Goal: a density of 6.43 g/cm³ (tolerance 0.01 g/cm³) for La4Y2O9 (C2/m), by adjusting the biaxial strain in the (001) plane. Method: PET-OMat-S in UPET. I can only run calculations at the following settings: -2.25, -1.5, -0.75 and 0 %.

I began with a run at -0.75 %, which gave 6.29 g/cm³. The value so far is too low. Since stretching a crystal usually lowers its density, I moved to -2.25 %, which gave 6.43 g/cm³. The result lies within the tolerance of the target, so no further runs are needed.